Calculations with PBEsol in VASP were used to find the share of S replaced by Se at which Na2S (antifluorite) has a band gap of 2.08 eV, within 0.02 eV. The accessible settings are restricted to 0, 25, 50, 75 and 100 %.

A first calculation at 0 % yielded 2.44 eV. The search began at an extreme setting. That run gave a value above the target. All remaining candidates therefore lie on one side. The next run, at 50 %, gives 2.17 eV. From the last two runs, a linear estimate puts the target at about 67 %. The run at the nearest setting, 75 %, yielded 2.08 eV. This lies within the tolerance of the target value. No further runs are needed.